Which biaxial strain in the (001) plane gives AlInAs2 (P-4m2) a volume per atom of 25.80 Å³, within 0.03 Å³? This is found by calculation, with r2SCAN in GPAW. Calculations are limited to 0, +0.75, +1.5 and +2.25 %.

At 0 %, the first calculation gives 25.46 Å³.

So far the result is too low. It is known that stretching a crystal usually gives it more volume. The search therefore moves to +1.5 %, which gives 25.81 Å³. This lies close enough to the target of 25.80 Å³, and the search stops after two runs.